The question is which biaxial strain in the (001) plane gives MgSiO3 (C2/c) a density of 2.941 g/cm³, within 0.010 g/cm³. It is answered by calculations with PW91, carried out in VASP 6.6.1. Calculations are available only at the following settings: -3, -1.5, 0, +1.5 and +3 %.

The first setting tried is 0 %, and the value there is 3.008 g/cm³. Because stretching a crystal usually lowers its density, a value that is too high points the search towards +3 %, where the result is 2.879 g/cm³. A linear estimate based on the last two runs gives about +1.6 %. Taking the nearest available setting, +1.5 %, the result is 2.946 g/cm³. As this falls within the tolerance, the search is complete.